Calculations with the unnamed plane-wave code at the PBEsol level were used to find the biaxial strain in the (001) plane for which the in-plane stress of Li3Ag2F5 (Immm) lies within 0.20 GPa of −1.71 GPa. I could run the calculations only at the following settings: -1.6, -0.8, +0.8 and +1.6 %.

At +1.6 %, the first calculation yielded 1.57 GPa. It is known that more stretching needs more tensile stress. Because the current value was too high, this pointed to +0.8 % as the next setting, and the run there gave 0.81 GPa. The last two runs, joined by a straight line, point to about −1.85 %. I therefore calculated at −1.6 % and obtained −1.76 GPa. This is within the tolerance, so the search ended there after three runs.